The goal is a crystal with a density of 13.93 g/cm³, within 0.40 g/cm³. The candidates are 14 crystals of three elements. We compute them one after another with SevenNet-0 in SevenNet 0.13.0.

The following table gives the known mean atomic mass for all candidates.

```
candidate         structure  mean atomic mass (u)
ZrHf3N4                Cmmm                    85
NaVS2                   R3m                    35
TiGeO3     cubic perovskite                    34
Ti2SnO6                C222                    34
NbCuO3                 R-3c                    41
ZrSiO4                P-4m2                    31
HfZnO3                  R3c                    58
TaAlO4              P-42_1m                    45
Lu4CdPd               F-43m                   153
Co6PdIr3                 Pm                   104
HfTiSi4                P2/c                    56
K2Sn2O3                R-3m                    52
Cd2SO                P4/mmm                    68
LaZnNi                P-62m                    88
```

Previous results on crystals of three elements indicate that the density is mostly higher where the mean atomic mass is higher. The search relies on this trend.

The first candidate is TiGeO3. Its density comes out as 4.79 g/cm³. Since the value is below the target, we try Co6PdIr3, with a higher mean atomic mass of 104 u. This gives 13.69 g/cm³. The search is complete after two runs, as this crystal meets the target within the tolerance.